# Finding a crystal with a wanted density of states near the Fermi level among crystals of space group P4/mbm

We search 10 crystals of space group P4/mbm for a density of states near the Fermi level of 0.285 states/eV per atom, within 0.020 states/eV per atom. Candidates are calculated one by one with r2SCAN in VASP.

The volume per atom of every candidate is known from earlier calculations. The table lists them.

| candidate | volume per atom (Å³) |
|---|---|
| Th3Ge2 | 26.6 |
| Ta3Ga2 | 16.5 |
| Lu2InNi2 | 18.6 |
| KAsTe2 | 33.5 |
| RbAsTe2 | 35.9 |
| CsAsTe2 | 39.2 |
| Lu2Pd2Pb | 21.4 |
| ScB2C2 | 9.1 |
| NaAsTe2 | 28.9 |
| LiSc2Ga2 | 19.2 |

Earlier results for crystals of space group P4/mbm link the two properties: a larger volume per atom usually means a higher density of states near the Fermi level. We use this to choose. The first candidate is KAsTe2. Its density of states near the Fermi level comes out as 0.633 states/eV per atom. The result exceeds the target, so a smaller volume per atom is needed. Lu2InNi2 has 18.6 Å³ and gives 0.530 states/eV per atom. The value is too high. Next comes ScB2C2, whose volume per atom is smaller, at 9.1 Å³. It gives 0.179 states/eV per atom. The value is too low. Next comes Ta3Ga2, whose volume per atom is larger, at 16.5 Å³. It gives 0.298 states/eV per atom. This is the crystal we looked for.